Here we have 15 crystals that contain zinc, and we want the one whose minimum direct gap is 0.454 eV, give or take 0.100 eV. The minimum direct gap of each candidate gets calculated with PBE+D3(BJ) in GPAW, one after the other.

Here is the formation energy for every candidate, taken from earlier calculations:

```
candidate    structure  formation energy (eV/atom)
ZnCdTeSe          Pmm2                       -0.46
TiZnO3            C2/m                       -2.28
Zn5CdSe6          Amm2                       -0.33
ZnPbSe2            R3m                       -0.37
ZnCdAsI           P3m1                       -0.32
Zn2SeS           P-4m2                       -0.76
Zn2AsI            P3m1                       -0.30
ZnSnO3            C2/m                       -1.48
ZnSnS3             R-3                       -0.59
MgZnCl4           C2/m                       -1.61
ZnPbI4            P3m1                       -0.83
Zn2CdTe3        P6_3mc                       -0.35
Ca2ZnN2         I4/mmm                       -0.78
ZnO        zinc blende                       -1.42
ZnPb2I6           P3m1                       -0.86
```

Earlier results for crystals that contain zinc show that those with a higher formation energy mostly have a smaller minimum direct gap, so we use that to choose.

Our first calculation is for Zn2SeS, which comes to 1.646 eV.

The value is too high. A crystal with a higher formation energy is taken next, Zn2AsI (-0.30 eV/atom), and gives 0.326 eV.

A straight line through the last two results puts the target at a formation energy of about -0.34 eV/atom. Of the candidates left, Zn2CdTe3 is nearest, at -0.35 eV/atom, and gives 0.923 eV.

That is too high, so a crystal with a higher formation energy comes next: ZnCdAsI, with a formation energy of -0.32 eV/atom. It gives 0.224 eV.

This undershoots. The search turns to Zn5CdSe6, whose formation energy is lower at -0.33 eV/atom. The result is 0.482 eV.

Here we have it: this crystal is the one we wanted.